**Biaxial strain in the (010) plane needed for a given band gap in CaMgH4 (P2_1/m)**

The question here is at which biaxial strain in the (010) plane the band gap of CaMgH4 (P2_1/m) reaches 2.13 eV, within 0.01 eV. It is answered with PBEsol calculations in FLEUR MaX-R8.1. All structures were first relaxed with PBE, and the properties were then calculated on those geometries. For this question the available runs cover -2.25, -1.5, -0.75 and 0 % only.

Starting at −1.5 %, the calculation gives 2.07 eV. The result is below what is sought. To learn which way the setting should change, a second calculation is done at −2.25 %, which gives 2.02 eV. Taking a straight line through the previous two runs, the target falls at about −0.60 %, and the closest setting that can be used, −0.75 %, produces 2.12 eV. This meets the target of 2.13 eV within the tolerance, and the search is complete.

Below, the same runs are set out one per row, following the order in which they were made.

| strain (%) | band gap (eV) |
|---|---|
| −1.5 | 2.07 |
| −2.25 | 2.02 |
| −0.75 | 2.12 |